Goal: among 17 crystals that contain tin, find one with a minimum direct gap of 4.65 eV (tolerance 0.20 eV). Each candidate is calculated separately in GPAW 26.7.0 at the HSE06@PBE level. Structures used here were first relaxed at the PBEsol level.

The mean atomic mass, already known, is listed for each candidate:

| candidate | structure | mean atomic mass (u) |
|---|---|---|
| HfSi2SnO8 | Pm | 40 |
| K2HgSnTe4 | I-42m | 113 |
| ZnCdGeSnO6 | R3 | 47 |
| SiGe2SnO8 | P2/m | 35 |
| SnSiO4 | C2 | 35 |
| Sn3N4 | P31c | 59 |
| K2SnF6 | P-3m1 | 35 |
| ZnCdSnTe3 | P3m1 | 113 |
| Sn4SeS7 | R3m | 65 |
| K2SnF6 | P-3 | 35 |
| SnSiO4 | I-4m2 | 35 |
| LiAlSn2O6 | R3 | 37 |
| Sn2SeS3 | Ima2 | 69 |
| In2SnO5 | Pnma | 54 |
| KGaSnO4 | P6_3 | 42 |
| Zr3Sn3N8 | Imm2 | 53 |
| RbLaSn2O6 | I-42m | 56 |

Guide for the choice: in earlier results for crystals that contain tin, a higher mean atomic mass mostly comes with a smaller minimum direct gap.

1. Beginning with HfSi2SnO8 gives 4.28 eV.
2. The result lies below the target. The next candidate therefore has a lower mean atomic mass: SnSiO4 (C2), at 35 u, which gives 4.84 eV.

It meets the target of 4.65 eV. This is the crystal sought.